At what thickness of a film with (11-20) faces is the work function of TiNbN2 (P-6m2) equal to 3.390 eV, within 0.002 eV? We answer with PW91 runs in SIESTA 5.4.2. All crystal structures had first been relaxed with PBE. Runs are possible only at 4.4, 5.9, 7.4 and 8.9 Å.

A first run at 5.9 Å yields 3.381 eV. This is too low, and one run cannot show which way to go, so a second run is made at 4.4 Å. It gives 3.292 eV. The last step went the wrong way, so the next run is at 7.4 Å, on the other side. It gives 3.384 eV. Not far enough yet. The next run, further along at 8.9 Å, gives 3.390 eV. This lies within the tolerance, so the search ends after four runs.